Using LDA in GPAW 26.7.0, we search for the pressure that gives Cu2IN (I-4m2) a density of 6.39 g/cm³, within a tolerance of 0.02 g/cm³. Calculations can be done at 0, 2, 4, 6 and 8 GPa and at no other settings.

At 6 GPa, the first result is 6.28 g/cm³.

The current value is too low. From physics, pressure raises the density, so the search moves on to 8 GPa. The result is 6.39 g/cm³.

This is within the tolerance, and no further runs are needed.